# Adjusting the biaxial strain in the (100) plane until NbMo (Cmmm) has the required density

Goal: find the biaxial strain in the (100) plane at which NbMo (Cmmm) has a density of 8.94 g/cm³ (±0.02 g/cm³). All runs used PET-OMat-S in UPET. Runs are only available at -1.5, 0, +1.5 and +3 %.

Starting at 0 %: 9.27 g/cm³. Since stretching a crystal usually lowers its density and the value so far is too high, +1.5 % is the next setting to try. It gives 9.11 g/cm³.

A straight line through the last two runs reaches the target at about +3.1 %. The nearest available setting is +3 %, which gives 8.95 g/cm³. That meets the target of 8.94 g/cm³ within the tolerance, so no further runs are needed.